**Selecting from films with (001) faces that contain tellurium by surface energy**

Which of 14 films with (001) faces that contain tellurium has a surface energy of 0.45 J/m², to within 0.03 J/m²? We calculate the surface energy with PET-MAD-S 1.6 in UPET 0.3.1, one candidate at a time.

The following table collects the mean nearest-neighbour distance of the candidates, as found in earlier calculations.

| candidate | crystal structure | film | mean nearest-neighbour distance (Å) |
|---|---|---|---|
| IrTe2(001) | Pa-3 | 9.8 Å | 2.61 |
| Cs2Te(001) | Pnma | 17.1 Å | 3.73 |
| La2BiTe(001) | I4_1/amd | 9.7 Å | 3.22 |
| PdPtTe4(001) | P2_1/c | 10.0 Å | 2.71 |
| Pb4TeSe2S(001) | C2/m | 14.2 Å | 2.84 |
| PbTe(001) | rock salt | 9.8 Å | 3.18 |
| Nb5Te4(001) | I4/m | 5.5 Å | 2.72 |
| Ag2Te(001) | P2_1/c | 11.4 Å | 2.78 |
| ReTeS(001) | F-43m | 15.1 Å | 2.46 |
| RuTe2(001) | Pa-3 | 6.4 Å | 2.59 |
| SnTe(001) | rock salt | 12.6 Å | 2.95 |
| PtBiTe(001) | P2_13 | 13.5 Å | 2.72 |
| SrTe2(001) | Pa-3 | 4.0 Å | 2.94 |
| Rh3Te4(001) | C2/m | 11.8 Å | 2.59 |

The choice is guided by what earlier results show for films with (001) faces that contain tellurium, namely that a larger mean nearest-neighbour distance mostly comes with a lower surface energy.

We calculate Ag2Te(001) first and obtain 0.40 J/m².

The value is below the target, so we turn to a crystal with a smaller mean nearest-neighbour distance. For PtBiTe(001), at 2.72 Å, the result is 0.44 J/m².

This is the crystal we were looking for, and the search ends here.